This search goes through 13 films with (11-20) faces, calculating one electron affinity at a time with LDA in GPAW 26.7.0, until one comes within 0.070 eV of 4.921 eV. The crystal structures were relaxed beforehand with PBE, a different method from the one used for these calculations.

The table below collects the band gap of the candidates, taken from earlier calculations.

| candidate | crystal structure | film | band gap (eV) |
|---|---|---|---|
| GaAlN2(11-20) | P3m1 | 6.3 Å | 2.2 |
| Be3Se2O(11-20) | – | 11 Å, O at the surface | 3.1 |
| ZnBeO2(11-20) | P3m1 | 5.9 Å | 2.5 |
| LiO(11-20) | P6_3/mmc | 7.9 Å | 1.8 |
| Li2WGeO6(11-20) | R-3 | 10.1 Å | 2.1 |
| TiHgN2(11-20) | P3m1 | 3.4 Å | 1.6 |
| Al2PN(11-20) | R3m | 3.5 Å | 2.7 |
| CdPbTeSe(11-20) | R3m | 8.7 Å | 1.6 |
| In2PN(11-20) | P3m1 | 9.7 Å | 0.3 |
| SnPb2SeS2(11-20) | P3m1 | 6.4 Å | 0.5 |
| In2SbP(11-20) | P3m1 | 8.9 Å | 0.9 |
| AlGaPN(11-20) | P3m1 | 10.6 Å | 0.3 |
| BN(11-20) | wurtzite | 8.9 Å | 3.7 |

Earlier results for films with (11-20) faces show that those with a larger band gap mostly have a smaller electron affinity. We use this to guide the choice of the next candidate.

For ZnBeO2(11-20), the first candidate, the calculated electron affinity is 4.018 eV.

That is too low. Moving to a smaller band gap, we take TiHgN2(11-20), whose band gap is 1.6 eV. Its result is 3.181 eV.

Against the rule of thumb, TiHgN2(11-20) took us further from the target. The band gap is clearly not the only factor, so the search continues. Since the result is below the target, we look for a smaller band gap. AlGaPN(11-20), at 0.3 eV, gives 4.912 eV.

That is close enough to 4.921 eV, and the search among the crystals is complete.